**Biaxial strain in the (001) plane required for a given density of BaYSe2F (P4/mmm)**

At which biaxial strain in the (001) plane does the density of BaYSe2F (P4/mmm) equal 5.25 g/cm³, within 0.01 g/cm³? PBEsol calculations in Quantum ESPRESSO are used to answer this. Runs are available at -3, -2, -1 and 0 % and at no intermediate or further settings.

The run at 0 % is the first and gives 5.07 g/cm³.

The result so far is too low. Since stretching a crystal usually lowers its density, the next run used -1 %, which gave 5.16 g/cm³.

A linear estimate based on the last two runs gives -2.0 %. This is rounded to the nearest available setting, -2 %, which gives 5.26 g/cm³.

This meets the target within the tolerance. The search stops here, with three runs made in total.